Which share of Ge replaced by Si gives VMoGe4 (Cmme) a lattice parameter c of 9.366 Å? A result within 0.020 Å counts as a hit. Runs are made with PET-OMat-S in UPET 0.3.1. Settings in between cannot be run. The allowed settings are 0, 25, 50, 87.5 and 100 %.

We start at 87.5 %. The result is 9.049 Å. The value is too low. To find the direction, we try 50 %. This gives 9.165 Å. The step went in the right direction. It was not large enough. At 25 % we get 9.264 Å. We moved toward the target but did not reach it. We continue to 0 %. This gives 9.353 Å. The result agrees with 9.366 Å within the tolerance. The search ends after four runs.